**Search over biaxial strain in the (0001) plane for a target minimum direct gap in BN (P6_3/mmc)**

This search aimed to find the biaxial strain in the (0001) plane that brings the minimum direct gap of BN (P6_3/mmc) to 4.75 eV, within 0.02 eV. All runs used G0W0@LDA in ABINIT. We did not relax the structures again. They had been relaxed earlier with rev-vdW-DF2. Only the settings -2, -1, 0, +1 and +2 % were available for the runs.

The search began at 0 %. The result was 4.96 eV. The value was above the target. Since the direction was not yet known, we tried +2 % next and got 4.76 eV. The value was within the tolerance, so we stopped after two runs.